## Searching crystals of space group Pm for a target formation energy

Which of 10 crystals of space group Pm has a formation energy of −0.1914 eV/atom, within 0.0300 eV/atom? We calculate the formation energy with PBE+D3(BJ) in VASP 6.6.1, one candidate at a time.

The mean nearest-neighbour distance of each candidate is known from earlier calculations and appears below.

```
candidate    mean nearest-neighbour distance (Å)
NbRe3Se4S4                                 2.436
Ga4Te2SeS                                  2.474
Cd2Hg2Te3S                                 2.690
HfWSe2S2                                   2.494
HfWMo2Te8                                  2.755
Ti4Te2Se3S3                                2.510
InBi2SbTe6                                 3.027
Mo2Te3Se                                   2.655
TiMoSe2S2                                  2.448
PdPtTe2S2                                  2.528
```

Earlier results on crystals of space group Pm guide the selection. Where the mean nearest-neighbour distance is larger, the formation energy is mostly higher as well. The search begins with Ga4Te2SeS, whose formation energy is −0.4469 eV/atom. The result falls short of the target. We move to a larger mean nearest-neighbour distance and pick Mo2Te3Se (2.655 Å), which gives −0.3190 eV/atom. The result stays under the target. The next candidate, HfWMo2Te8, has a larger mean nearest-neighbour distance (2.755 Å) and gives −0.2802 eV/atom. The last two results, joined by a straight line, call for a mean nearest-neighbour distance near 2.984 Å. Among the candidates left, InBi2SbTe6 at 3.027 Å comes nearest and gives −0.2037 eV/atom. This crystal meets the target of −0.1914 eV/atom. The search ends after four runs.